At which strain along [010] under uniaxial stress does the density of Ge2N2O (Cmc2_1) reach 4.47 g/cm³, within 0.01 g/cm³? To answer this, calculations with PBEsol in VASP 6.6.1 are run at several settings. For this question we are restricted to runs at -2, -1, 0, +1 and +2 %.

We begin at 0 %, where the calculation yields 4.54 g/cm³.

The result up to this point is too high. It is known that stretching a crystal usually lowers its density, so the setting has to be shifted accordingly, and with +2 % the calculation gives 4.48 g/cm³. The result is close enough to the target value of 4.47 g/cm³ to fall within the tolerance, and the search is complete after two runs.